**Finding a crystal with a set transverse speed of sound among elemental crystals**

Candidates: 8 elemental crystals. Target transverse speed of sound: 12.0 km/s, within 0.1 km/s. Method: PET-OMat-S in UPET 0.3.1, one candidate at a time.

Earlier calculations supply the mean nearest-neighbour distance for each candidate. The table below gives them.

| candidate | structure | mean nearest-neighbour distance (Å) |
|---|---|---|
| Ti | P6/mmm | 2.71 |
| Ir | hcp | 2.73 |
| Hf | hcp | 3.13 |
| Li | hcp | 3.04 |
| Mg | hcp | 3.17 |
| Si | R-3 | 2.37 |
| Cu | hcp | 2.55 |
| C | P4_32_12 | 1.57 |

For elemental crystals, mean nearest-neighbour distance and transverse speed of sound tend to move in opposite directions. Earlier results show a larger mean nearest-neighbour distance mostly paired with a lower transverse speed of sound. This steers the choice.

1. The search starts with Li. The result is 2.7 km/s.
2. The result is too low. Next is C, with a smaller mean nearest-neighbour distance (1.57 Å). It gives 12.0 km/s.

This crystal meets the target of 12.0 km/s. The search stops.